A screen of single layers by work function

The target is a work function of 5.927 eV, within 0.050 eV. There are 10 single layers to choose from. Candidates are calculated one by one, using r2SCAN in the unnamed plane-wave code.

The table below shows the mean nearest-neighbour distance for each candidate. These values come from earlier calculations.

| candidate | mean nearest-neighbour distance (Å) |
|---|---|
| PtMoS4 | 2.400 |
| NiCuO4 | 1.851 |
| NbSnS4 | 2.501 |
| CoPd5Cl2 | 2.609 |
| RuBr3 | 2.505 |
| MnPTe3 | 2.504 |
| CoPd5Br2 | 2.684 |
| ZrTiTe2Se2 | 2.663 |
| CoPd5I2 | 2.705 |
| Ga2Ni2S4BrCl3 | 2.319 |

Earlier results cover single layers. In them, the work function is mostly smaller where the mean nearest-neighbour distance is larger. This helps decide which candidate to try. The first candidate is RuBr3. Its work function comes out at 5.725 eV. The value is too low. The next crystal, PtMoS4, has a smaller mean nearest-neighbour distance: 2.400 Å. It gives 5.363 eV. This step went the wrong way. PtMoS4 was chosen for its mean nearest-neighbour distance, but the result moved away. The mean nearest-neighbour distance alone does not decide. The search continues. A smaller mean nearest-neighbour distance is called for, as the last value was too low. For Ga2Ni2S4BrCl3, with a mean nearest-neighbour distance of 2.319 Å, the calculation gives 5.899 eV. This crystal meets the target of 5.927 eV. The search is complete.